At which biaxial strain in the (100) plane does the mean nearest-neighbour distance of Si2GeSnC2 (Cm) reach 2.037 Å, give or take 0.001 Å? Calculations with PET-OMat-S in UPET 0.3.1 can answer that. The choice is limited to the settings that can actually be calculated, namely -1.5, -0.75, 0, +0.75 and +1.5 %.

A first calculation at 0 % yields 2.031 Å. With the current value too low, we can use a simple physical fact. Stretching a crystal usually moves its atoms apart. Following this, the search moves to +1.5 % and obtains 2.042 Å.

On a straight line through the last two points, the target sits at about +0.82 %. The closest setting available is +0.75 %, with a result of 2.036 Å. With this result inside the tolerance, the search is complete after three runs.